Which of 8 crystals that contain zinc has an effective electron mass of 0.327 mₑ, within 0.010 mₑ? The effective electron mass is calculated with PBE in VASP, one candidate at a time. The table below lists the band gap for each candidate, taken from earlier calculations.

```
candidate             band gap (eV)
Zn6TeSe5 (P3m1)               0.380
Zn7HgSe2S6 (Cm)               1.178
Zn3Cd5S8 (Cm)                 1.224
Zn3Cd2Se2S3 (R3m)             0.682
ZnPbTe2 (R3m)                 0.689
ZnCd2TeSeS (Pmn2_1)           0.439
Mg6ZnO7 (R-3m)                3.329
Zn2BeCdTe2Se2 (Cmm2)          1.116
```

Among crystals that contain zinc, a larger band gap has in earlier results mostly gone with a larger effective electron mass. The search makes use of this.

1. For the first candidate, Zn7HgSe2S6, the effective electron mass is found to be 0.133 mₑ.
2. The value lies below the target. The next candidate has a larger band gap: Mg6ZnO7, at 3.329 eV, which gives 0.423 mₑ.
3. As the value is above the target, Zn3Cd5S8 is tried next, having a smaller band gap (1.224 eV). It yields 0.135 mₑ.

Status: no match. Wanted band gap: between 1.224 eV and 3.329 eV, as inferred from the results so far and the search rule. Untried candidates in that range: none. Closest result: Mg6ZnO7, 0.423 mₑ.